A target density of 4.810 g/cm³ for Zr2Al3C4 (P6_3/mmc), within 0.005 g/cm³, is approached by varying the strain along [11-20] under uniaxial stress, with each run computed using PBE in Quantum ESPRESSO. Only the settings -2, -1, 0, +1 and +2 % were accessible to the calculations.

An initial run at 0 % yields 4.754 g/cm³.

Because stretching a crystal usually lowers its density and the current value was too low, -2 % was chosen for the next run, giving 4.809 g/cm³.

This result is within the tolerance, so the search was concluded.